This search looks for the thickness of a hydrogen-capped film with (001) faces that gives Si (diamond) an ionisation energy of 4.93 eV, with a tolerance of 0.04 eV. All runs use PBE in VASP 6.6.1. Runs are available only at 4.1, 9.6, 15 and 20.5 Å.

The search starts at 20.5 Å, which gives 4.83 eV.

An end-of-range setting was used first. Its value was too low, and only one direction was left open. The next run, at 15 Å, gave 4.92 eV. This meets the target of 4.93 eV within the tolerance, and the search stops after two runs.